The aim is the biaxial strain in the (0001) plane that brings the maximum zone-centre phonon frequency without LO shift of LaGaO3 (R-3c) to 701 cm⁻¹, within 3 cm⁻¹. Calculations with PBEsol in VASP answer this. Runs exist for -1.5, -0.75, 0, +0.75 and +1.5 % and for no other setting.

Starting at 0 %, the result is 695 cm⁻¹. Too low, but with one run the direction is unknown. A second run at -0.75 % gives 711 cm⁻¹. The search ends without a match: -0.75 % and 0 % are adjacent settings whose results bracket 701 cm⁻¹, but both lie outside the tolerance. 0 % comes closest, at 695 cm⁻¹, and a straight line between the two results meets the target near -0.28 %.